### HgSe (rock salt): steering its lattice parameter a with the pressure

For HgSe (rock salt), the goal is a lattice parameter a of 5.6550 Å, with a tolerance of 0.0070 Å. The setting to vary is the pressure, and each run is an optB88-vdW calculation in Quantum ESPRESSO 7.5. The available runs cover 0, 1.5, 3, 4.5 and 6 GPa and nothing in between.

Starting from 0 GPa, the calculation gives 5.7956 Å. The value so far is too high. Since pressure usually shortens the lattice parameters, the next setting to try is 3 GPa, which gives 5.7095 Å. A linear estimate from the last two results points to about 4.9 GPa. We run the nearest available setting, 4.5 GPa, and get 5.6731 Å. The last step was in the right direction but too small. Pushing on to 6 GPa gives 5.6399 Å. None of the settings works. The target of 5.6550 Å lies between the values from 4.5 GPa and 6 GPa, adjacent settings that both fall outside the tolerance. Of these, 6 GPa is closer, with 5.6399 Å. Interpolating linearly, the target corresponds to about 5.3 GPa.

All of the runs discussed above are gathered here in the order they were performed.

| pressure (GPa) | a (Å) |
|---|---|
| 0 | 5.7956 |
| 3 | 5.7095 |
| 4.5 | 5.6731 |
| 6 | 5.6399 |